At what share of Li replaced by Mg does the bulk modulus of Li (bcc) come to 13.8 GPa (within 0.9 GPa)? To find out, we ran PET-OMAD-S calculations in UPET 0.3.1. Only a fixed set of settings is available for runs, namely 0, 25, 50 and 75 %.

Our first run is at 25 %, with a result of 18.6 GPa. That is too high, and from one run we cannot tell which way to go, so the second run is at 50 %. It gives 25.2 GPa. The last two runs, joined by a straight line, point to about 7 %. So we take 0 %, the closest available setting, which gives 13.3 GPa. That lands within the tolerance, so we are done after three runs.

For reference, this is the full list of runs, oldest first:

```json
[
  {"share replaced (%)": 25, "bulk modulus (GPa)": 18.6},
  {"share replaced (%)": 50, "bulk modulus (GPa)": 25.2},
  {"share replaced (%)": 0, "bulk modulus (GPa)": 13.3}
]
```